We want the biaxial strain in the (001) plane that brings the density of GeSnSeS3 (Ima2) to 4.393 g/cm³, give or take 0.020 g/cm³. Calculations with r2SCAN, run in VASP, are used to find it. Only -1.5, 0, +1.5 and +3 % are on offer as run settings.

First run at 0 %: 4.485 g/cm³.

Because stretching a crystal usually lowers its density, and the current value is too high, +3 % is the setting to try next. It gives 4.277 g/cm³.

By a linear estimate the target sits at about +1.3 %, so the next run is at the nearest available setting, +1.5 %. Result: 4.381 g/cm³.

This meets the target of 4.393 g/cm³ to within the tolerance, and the search ends.